In search of the right share of Al replaced by Ga: the lattice parameter a of AlAs (rock salt)

At which share of Al replaced by Ga does the lattice parameter a of AlAs (rock salt) reach 5.3755 Å, within 0.0040 Å? Calculations with PBE in GPAW are used to answer this question. Within this study, a crystal can be computed at 0, 25, 50, 75 and 100 % only.

A first calculation at 50 % yields 5.3531 Å.

Because the value is below the target and its trend is not yet known, the next run is placed at 100 %. It gives 5.3981 Å.

A straight line through the previous two results meets the target at approximately 75 %. Running at the nearest available setting, 75 %, gives 5.3756 Å.

With this result inside the tolerance, the search is complete after three runs.